# A target substitution energy among tin-doped crystals

Task: among 9 tin-doped crystals, find one whose substitution energy is 1.1 eV, within 0.2 eV. The substitution energy comes from HSE06 calculations in the unnamed plane-wave code, done one at a time. For each candidate, the distance to the site's neighbours is already known from previous calculations. The table lists these values.

```
candidate,crystal structure,defect,mean distance to neighbours (Å)
ZnSe,wurtzite,"Sn-doped, cell of 36 atoms",2.8326
Ag2GeS3,Cmc2_1,"Sn-doped, cell of 36 atoms",2.4127
AlAs,NiAs type,"Sn-doped, cell of 36 atoms",2.7326
Nb2WSi3C6,P3m1,"Sn-doped, cell of 48 atoms",2.3268
Sr2ZnSb2,Ibam,"Sn-doped, cell of 30 atoms",2.7125
SiO2,P3_221,"Sn-doped, cell of 27 atoms",1.9118
ZrAl2Ga,I4/mmm,"Sn-doped, cell of 36 atoms",2.9769
BaMg2Ge2,I4/mmm,"Sn-doped, cell of 25 atoms",2.8369
NiSi,P2_13,"Sn-doped, cell of 32 atoms",2.5516
```

The search relies on a trend seen in earlier results for tin-doped crystals. Those with a larger distance to the site's neighbours mostly have a lower substitution energy.

First comes Sn-doped ZrAl2Ga, with a substitution energy of 0.5 eV. Since the value is too low, Sn-doped BaMg2Ge2 is chosen next for its smaller distance to the site's neighbours, 2.8369 Å. It gives 0.9 eV. This is the crystal the search was aiming for.